The Fermi velocity of Pd (fcc) depends on the pressure. We look for the setting that gives 2.998 ×10⁵ m/s, within 0.006 ×10⁵ m/s. Each run uses PBEsol in VASP. Only a fixed set of settings is available: 0, 2.5, 5 and 7.5 GPa.

The first run, at 5 GPa, gives 3.084 ×10⁵ m/s. The value is too high. One run does not show which way to go, so we try 0 GPa. It gives 2.997 ×10⁵ m/s. This meets the target. At 0 GPa the value is 2.997 ×10⁵ m/s, close enough to 2.998 ×10⁵ m/s. The search takes two runs. An interpolation gives about 0.06 GPa for exactly 2.998 ×10⁵ m/s.